The aim is to find the strain along [010] under uniaxial stress at which the mean nearest-neighbour distance of TiSi (Cmmm) comes to 2.614 Å, within 0.001 Å. Calculations with MACE-MPA-0 in MACE are used for this. Only the settings -1, 0, +1 and +2 % are available for runs.

The first run, at 0 %, gives 2.607 Å. As the value is below the target and one run cannot show the direction, the next run is at −1 %. The result is 2.614 Å. Since this is within the tolerance, the search is closed, having taken two runs in total.